We're looking through 14 point defects in crystals that contain nitrogen for a defect formation energy of −1.29 eV, with a tolerance of 0.30 eV. The defect formation energy of each candidate is calculated with PBE in VASP as we go. So we start from what earlier calculations give for the outward shift of the neighbours of each candidate:

| candidate | crystal structure | defect | mean outward shift of neighbours (Å) |
|---|---|---|---|
| ZrN | I4/mmm | Zr vacancy, +3% biaxial strain in the (001) plane, cell of 31 atoms | 0.089 |
| YAlInN3 | P3m1 | N vacancy (next to 3 Al and 3 Y), cell of 23 atoms | 0.063 |
| ScAlGa2N4 | P3m1 | Al-on-Ga antisite (site 1 of 2), cell of 32 atoms | −0.054 |
| ZrHfTiN3 | P3m1 | N vacancy (next to 3 Ti and 3 Zr), cell of 23 atoms | 0.069 |
| Mg2SiSnN4 | I-4 | Mg-on-Si antisite, cell of 40 atoms | 0.272 |
| VMoN2 | P-3m1 | V-on-Mo antisite, cell of 36 atoms | −0.036 |
| TaNb5N6 | Pmm2 | Ta-on-Nb antisite (site 1 of 3), cell of 24 atoms | −0.009 |
| TiMoN2 | P-3m1 | Ti-on-Mo antisite, +0.5% biaxial strain in the (0001) plane, cell of 36 atoms | −0.028 |
| Si5GeN8 | Pm | N vacancy (site 2 of 8), cell of 27 atoms | −0.094 |
| Zn2SiGeN4 | Pc | Si-on-Ge antisite, cell of 32 atoms | −0.100 |
| InAlN2 | P3m1 | Al-on-In antisite (site 2 of 4), cell of 48 atoms | −0.218 |
| Al2GaAs2N | Imm2 | Ga vacancy, cell of 29 atoms | 0.443 |
| Zr2HfTiN4 | Pmm2 | Zr vacancy (site 1 of 2), cell of 31 atoms | 0.075 |
| Cu2NF | P-4m2 | N vacancy, cell of 31 atoms | −0.208 |

Here is what guides the choice: among point defects in crystals that contain nitrogen, a larger outward shift of the neighbours mostly goes with a higher defect formation energy, going by earlier results.

First up is the Zr vacancy in ZrN, at 3.18 eV. That is too high, so a crystal with a smaller outward shift of the neighbours comes next: the N vacancy in Cu2NF, with an outward shift of the neighbours of −0.208 Å. It gives −1.56 eV. That matches −1.29 eV, so the search ends here after two runs.